# Searching over the pressure to reach a target extinction coefficient at 193 nm for CaAg2S2 (P-3m1)

In this example we wanted to know at which pressure the extinction coefficient at 193 nm of CaAg2S2 (P-3m1) reached 1.698, within 0.009. We answered this with r2SCAN (shifted to the evGW@r2SCAN gap) calculations in VASP 6.6.1. We restricted ourselves to 0, 5, 10 and 20 GPa, because no calculations could be carried out at any other setting.

Our first run was at 0 GPa. It gave 1.520.

We had started at one end of the range, and the result there was already too low. Because no setting lay further out on that side, the search could only continue in the other direction. The next run used 5 GPa and returned 1.615.

From the last two points, a straight line gave about 9.4 GPa for the target. The nearest available setting was 10 GPa. It gave 1.669.

We had moved the right way but not far enough. The next run, further on at 20 GPa, gave 1.702.

Since this was close enough to the target of 1.698, no further runs were needed.